**Choosing the strain along [100] under uniaxial stress at which YScIn2N4 (Pmm2) attains a required minimum direct gap**

We want the strain along [100] under uniaxial stress at which YScIn2N4 (Pmm2) has a minimum direct gap of 1.158 eV, within 0.007 eV. To find it, runs are made with optB88-vdW in SIESTA. The choice of settings is limited to -0.8, 0, +0.8 and +1.6 %, and no further values can be calculated.

A first calculation at 0 % yields 1.209 eV.

Too high, then. Since one run alone does not indicate the direction, we make a second at +1.6 % and obtain 1.103 eV.

A straight line through the last two runs reaches the target at about +0.77 %. The nearest available setting is +0.8 %, which gives 1.159 eV.

This is within the tolerance of the target, and the search is complete.